Which biaxial strain in the (0001) plane gives the wanted density for SrAlGeH (P3m1)

This search looks for the biaxial strain in the (0001) plane that gives SrAlGeH (P3m1) a density of 4.07 g/cm³. The tolerance is 0.01 g/cm³. Each run uses PBEsol in Quantum ESPRESSO. Settings are fixed in advance. They are -1, 0, +1 and +2 %, and runs are possible at these only.

At 0 %, the first calculation gives 4.17 g/cm³.

The value so far is too high. It is known that stretching a crystal usually lowers its density. The next setting is therefore +2 %. It gives 4.07 g/cm³.

The target is met. The search ends here, after two runs.